This section searches 10 crystals of space group R-3c for a band gap of 3.1 eV, with a tolerance of 0.2 eV. The band gap is calculated for each candidate in turn, with r2SCAN in GPAW.

The following values of mean nearest-neighbour distance come from earlier calculations on the candidates.

```
candidate,mean nearest-neighbour distance (Å)
FeCO3,1.4573
CaSiO3,1.7375
NaNO3,1.4786
Fe2S3,2.2506
PdF3,2.0174
Cu5W,2.5662
CaGeO3,1.8405
NbCu5,2.5545
CaCO3,1.5023
ZnSe3C,2.0120
```

Earlier results for crystals of space group R-3c show that those with a larger mean nearest-neighbour distance mostly have a smaller band gap. This guides the choice of the next candidate. The calculation for Cu5W, the first candidate, gives 0.0 eV. That is too low, so a crystal with a smaller mean nearest-neighbour distance comes next: ZnSe3C, whose mean nearest-neighbour distance is 2.0120 Å. It gives 0.3 eV. Since the value is too low, the search turns to a smaller mean nearest-neighbour distance, choosing CaCO3 (1.5023 Å). It gives 5.8 eV. On a straight line through the two latest results, the target corresponds to a mean nearest-neighbour distance near 1.7525 Å. Next is CaSiO3, the closest of those left at 1.7375 Å. It gives 4.4 eV. The result is above the target. The next candidate, CaGeO3, has a larger mean nearest-neighbour distance of 1.8405 Å and gives 3.5 eV. The search ended without a match. Judging by the results so far and the rule that guided the search, the wanted crystal should have a mean nearest-neighbour distance between 1.8405 Å and 2.0120 Å, but none of the untried candidates falls in that range. The closest result was that of CaGeO3, at 3.5 eV.